**A crystal of the required maximum zone-centre phonon frequency without LO shift among crystals that contain manganese**

Using PET-OMat-S in UPET, we calculated the maximum zone-centre phonon frequency without LO shift of one candidate at a time, looking among 12 crystals that contain manganese for a value of 610.31 cm⁻¹ within 20.00 cm⁻¹. From earlier calculations, the mean nearest-neighbour distance was available for all candidates, as shown here.

| candidate | structure | mean nearest-neighbour distance (Å) |
|---|---|---|
| Mn5HgTe4Se2 | P3m1 | 2.66 |
| MnFeNi5Ru | Pmm2 | 2.50 |
| Sr2Mn2SiGe | Pmm2 | 2.77 |
| Mn2B | I4/mcm | 2.13 |
| MnFe2PdPt2 | P4/mmm | 2.69 |
| MnCuGe2O6 | R3 | 1.93 |
| MnRhB2P2 | Pm | 2.09 |
| MnPtO4 | Cmmm | 1.97 |
| MnSO4 | Cmcm | 1.60 |
| MnPtSb | half-Heusler | 2.70 |
| MnFeCo3Ni3 | P4mm | 2.48 |
| MnIr3N | Pm-3m | 2.21 |

For crystals that contain manganese, earlier results indicated that a larger mean nearest-neighbour distance mostly went with a lower maximum zone-centre phonon frequency without LO shift. We used this to choose among the candidates.

The search started with MnSO4. Its maximum zone-centre phonon frequency without LO shift was 1163.35 cm⁻¹. Being too high, the result led to the choice of MnIr3N, a crystal with a larger mean nearest-neighbour distance of 2.21 Å, which yielded 261.56 cm⁻¹. The linear estimate from the last two runs was a mean nearest-neighbour distance of about 1.97 Å. Among the crystals left, MnPtO4, at 1.97 Å, was nearest, and its calculation gave 643.67 cm⁻¹. Since the last result was too high, a candidate with a larger mean nearest-neighbour distance was taken. For MnRhB2P2 (2.09 Å), 647.88 cm⁻¹ was obtained. The rule of thumb failed for MnRhB2P2, whose result moved away from the target. Since mean nearest-neighbour distance evidently did not settle the matter alone, we carried on. Since the last result was too high, a candidate with a larger mean nearest-neighbour distance was taken. For Mn2B (2.13 Å), 605.11 cm⁻¹ was obtained. The result was within the tolerance of the target, which identified this crystal as the one sought.